# Tuning the volume per atom of Al2TeSe4 (I4/m) by strain along [110] under uniaxial stress

Calculations with r2SCAN, done in the unnamed code, are used to find the strain along [110] under uniaxial stress at which the volume per atom of Al2TeSe4 (I4/m) comes to 26.710 Å³, within a tolerance of 0.030 Å³. For reference, the available settings are -3, -2, -1 and 0 %, and no others.

At -2 %, the first calculation yields 26.504 Å³. The current value is too low. From physics, stretching a crystal usually gives it more volume, so the search steps to -1 %. This gives 26.712 Å³. The result meets the target within the tolerance, which ends the search after two runs. Between the runs made, 26.710 Å³ is reached at about -1.01 %, according to an interpolation.